The target is a density of 6.42 g/cm³ for RbYb2TlSe2S2 (R3m), within 0.02 g/cm³. The corresponding biaxial strain in the (0001) plane is located by a sequence of PET-OMat-S calculations in UPET 0.3.1. Runs can be performed at -3.6, -2.4, -1.2 and 0 % and at no other settings.

A first calculation at -2.4 % gives 6.63 g/cm³. The current value is too high. It is known that stretching a crystal usually lowers its density. The search therefore moves to -1.2 %, which yields 6.52 g/cm³.

A straight line through the last two runs reaches the target at about -0.1 %. The nearest available setting, 0 %, gives 6.41 g/cm³. With this result inside the tolerance, the search ends.